A density of 11.9 g/cm³, to within 0.3 g/cm³, is sought among 13 crystals of space group Pm. Each candidate in turn is calculated with r2SCAN in GPAW. Each candidate is listed below together with its mean atomic mass, which is already known.

```
candidate      mean atomic mass (u)
Pt3WSi4                      110.18
Sc2AlBN4                      22.97
B12Bi2SbAs3P6                 45.00
Si8Ge5C3                      38.99
TaNb3Si3Ge                    77.07
Si11C                         26.75
Ti3WSi4                       54.97
Al3Cu4Ru3                     63.83
ZnSnTeSe                      97.67
In3P2N                        70.07
Ge2SiN4                       32.77
B12BiSb2As3P6                 41.37
Ta2NbCN2                      82.47
```

The choice is guided by earlier results for crystals of space group Pm: within that group, those with a higher mean atomic mass mostly show a higher density.

The first candidate is B12Bi2SbAs3P6, with a density of 5.4 g/cm³. This is too low, so the next candidate has a higher mean atomic mass: Pt3WSi4, with 110.18 u. It gives 12.1 g/cm³. Being within the tolerance, this crystal satisfies the search, and no further candidates are examined.